Finding the share of Ti replaced by Hf that gives Ba2SrTi3O9 (Cmmm) the wanted lattice parameter c

The task is to determine the share of Ti replaced by Hf that brings the lattice parameter c of Ba2SrTi3O9 (Cmmm) to 4.1961 Å ± 0.0100 Å, by calculations with PBE in GPAW. Runs can be performed at 0, 33.3, 66.7 and 100 % and at no other settings.

At 66.7 %, the starting point, the result is 4.1497 Å.

Since the value is too low and one run cannot indicate the direction, 100 % is tried next and gives 4.1942 Å. The search ends here, after two runs. The result is within the tolerance.